### Adjusting pressure to reach a chosen lattice parameter c in LiCuPbN2 (P-4m2)

Aim: find the pressure at which the lattice parameter c of LiCuPbN2 (P-4m2) reaches 4.429 Å, within 0.009 Å. Calculations with SevenNet-l3i5 in SevenNet answer this. The choice of setting is limited to 0, 4, 8 and 12 GPa.

Run 1 is at 8 GPa. It gives 4.483 Å. The value is too high. We know that pressure usually shortens the lattice parameters. So we move to 12 GPa. The result is 4.434 Å. This is within the tolerance. The search ends.